### Sc3AlN4 (P2/m): setting the density by changing the biaxial strain in the (100) plane

For Sc3AlN4 (P2/m), the biaxial strain in the (100) plane is changed until the density is 4.258 g/cm³, within 0.007 g/cm³. All runs are done with r2SCAN in VASP. Only the values -0.75, 0, +0.75 and +1.5 % can be sampled in the calculations.

The starting point is 0 %. It gives 4.209 g/cm³. The value is too low at this point. We moved to -0.75 %, since stretching a crystal usually lowers its density. The new value is 4.255 g/cm³. This value is close enough to the target. The search is complete after two runs.